### Finding the strain along [1-100] under uniaxial stress that gives HfSe2 (CdI2 type) a desired density

This section seeks the strain along [1-100] under uniaxial stress at which HfSe2 (CdI2 type) attains a density of 7.556 g/cm³, to within 0.007 g/cm³, using rev-vdW-DF2 as implemented in CP2K 2026.2. Calculations are available only at -1.6, -0.8, 0, +0.8 and +1.6 %, so the answer can be given only in terms of these settings.

The first setting tried is 0 %, which gives 7.482 g/cm³. It is established that stretching a crystal usually lowers its density. As the value found up to this point is too low, the search continued at −1.6 %, where the calculation gave 7.554 g/cm³. No further calculation is required, as this result already lies within the tolerance.